The task is to find the strain along [1-100] under uniaxial stress at which the volume per atom of HfMoN2 (P-3m1) reaches 11.03 Å³, within 0.01 Å³. r2SCAN calculations in VASP provide the answer. The setup permits calculations at 0, +0.75, +1.5 and +2.25 % and at no other settings.

We start at 0 % and obtain 10.90 Å³. The current result is too low, and stretching a crystal usually gives it more volume. The search therefore tries +0.75 % next and obtains 10.94 Å³. The straight line through the two latest runs hits the target at about +2.44 %. We take +2.25 %, the nearest setting, and obtain 11.03 Å³. This is close enough to 11.03 Å³ to meet the tolerance, so no further runs follow.